This search looks for the share of S replaced by P that brings the distance to the site's neighbours of Bi2S2O (P4/nmm) to 2.564 Å within 0.003 Å, using the unnamed code with r2SCAN+D3(BJ). The set of settings that can be run is fixed to 0, 5, 12.5 and 25 %.

Our first setting is 12.5 %, which gives 2.571 Å. Too high so far. A second run at 25 % will show which direction to take, and it gives 2.587 Å. A linear estimate from the last two runs suggests 7.0 %. The nearest setting on offer is 5 %, and it gives 2.564 Å. That is close enough to 2.564 Å, and the search ends after three runs.